We seek, among 9 films that contain tellurium, a crystal whose ionisation energy equals 4.80 eV to within 0.04 eV. Each candidate is computed in turn with PBE in Quantum ESPRESSO 7.5.

Earlier calculations give the band gap of each candidate, as listed below.

| candidate | crystal structure | film | band gap (eV) |
|---|---|---|---|
| Ge2TeS(010) | Cm | 10.1 Å | 0.80 |
| BeTe(11-20) | wurtzite | 12.0 Å | 2.26 |
| ZnCdTeSe(11-20) | R3m | 6.6 Å | 1.52 |
| HgCdTe2(11-20) | R3m | 9.4 Å | 0.90 |
| Cd3TeSeS(010) | Imm2 | 6.6 Å | 1.23 |
| SnPbTe2(110) | P4/mmm | 19.4 Å | 0.66 |
| Ge2SnTe2Se(010) | Cm | 6.3 Å | 0.75 |
| AlAgTeSe(010) | Cc | 4.4 Å | 2.64 |
| Zn5TeSe2S2(11-20) | R3m | 4.0 Å | 2.66 |

The choice of candidates relies on a trend from earlier results for films that contain tellurium: a larger band gap mostly goes with a higher ionisation energy.

For AlAgTeSe(010), the first candidate, the calculated ionisation energy is 5.93 eV.

Since the value is too high, Ge2TeS(010) is tried next, having a smaller band gap of 0.80 eV. It yields 4.91 eV.

A smaller band gap is needed, and SnPbTe2(110) (0.66 eV) is calculated next, returning 4.31 eV.

A straight line through the last two results puts the target at a band gap of about 0.77 eV. Closest among those left is Ge2SnTe2Se(010) (0.75 eV), which gives 4.82 eV.

Matching the target of 4.80 eV, this crystal is the one sought, found after four runs.